Which of 11 crystals of space group Imm2 has a volume per atom of 26.8 Å³, within 0.6 Å³? To answer this, the volume per atom is calculated for one candidate at a time with PBE in VASP. For every candidate, the mean atomic mass is known in advance:

```json
[
  {"candidate": "ZrHf6MoN4", "mean atomic mass (u)": 109.5},
  {"candidate": "Ga5AsP4", "mean atomic mass (u)": 54.7},
  {"candidate": "SnPb2Te2Se", "mean atomic mass (u)": 144.5},
  {"candidate": "AlB2P3", "mean atomic mass (u)": 23.6},
  {"candidate": "Ga5Sb4P", "mean atomic mass (u)": 86.7},
  {"candidate": "TiWO4", "mean atomic mass (u)": 49.3},
  {"candidate": "B5As3N2", "mean atomic mass (u)": 30.7},
  {"candidate": "Ga3Bi2P", "mean atomic mass (u)": 109.7},
  {"candidate": "Al3Sb2As", "mean atomic mass (u)": 66.6},
  {"candidate": "Zn7Te2Se2S3", "mean atomic mass (u)": 69.1},
  {"candidate": "B5SbP4", "mean atomic mass (u)": 30.0}
]
```

In earlier results for crystals of space group Imm2, a larger volume per atom was mostly found where the mean atomic mass was higher. This relation, limited to crystals of space group Imm2, is used to select candidates. The first calculation, for Ga5AsP4, yields 21.4 Å³. Too low, so the search moves to a higher mean atomic mass. Ga5Sb4P, at 86.7 u, yields 28.0 Å³. A linear estimate from the last two results places the target at a mean atomic mass of about 80.9 u. The nearest remaining candidate is Zn7Te2Se2S3, at 69.1 u, which yields 23.6 Å³. Summary of the unsuccessful search: according to the rule used and the results to date, the required mean atomic mass lies between 69.1 u and 86.7 u. No candidate left untried falls in that range. Closest value: 28.0 Å³, obtained for Ga5Sb4P.